## A target transverse speed of sound among crystals that contain aluminium

Which of 13 crystals that contain aluminium reaches a transverse speed of sound of 3.447 km/s, within 0.200 km/s? PET-MAD-S 1.6 calculations in UPET test one candidate at a time.

Below, the mean atomic mass of each candidate, known in advance.

| candidate | structure | mean atomic mass (u) |
|---|---|---|
| GaAl3As4 | P-43m | 56.29 |
| Al3B2As3P2 | Imm2 | 38.93 |
| Ca3Al | Fm-3m | 36.80 |
| Sc5AlN6 | C2/m | 27.98 |
| AlIn3Sb2P2 | Fmm2 | 84.61 |
| TiAl3 | I4/mmm | 32.20 |
| Sc3AlInN5 | Cm | 34.67 |
| Al3GaInSb5 | R3m | 87.43 |
| Ti2Al2RhIrRu2 | I4mm | 80.87 |
| AlB6P7 | R3m | 22.05 |
| AlInS3 | R32 | 47.60 |
| Al5Cu | I4/mcm | 33.08 |
| Al6Sb5As | Cm | 70.47 |

For crystals that contain aluminium, earlier results suggest that the transverse speed of sound is mostly lower where the mean atomic mass is higher, so the choice follows the mean atomic mass.

First candidate: Ca3Al, with a transverse speed of sound of 2.696 km/s. Since the result falls short of the target, the next candidate is chosen with a lower mean atomic mass. This is AlB6P7, with a mean atomic mass of 22.05 u, and its calculation yields 6.396 km/s. From the last two results, a straight line points to a mean atomic mass near 33.81 u. Al5Cu is nearest among those left, with 33.08 u, and gives 3.349 km/s. This is the crystal that was wanted, and the search ends.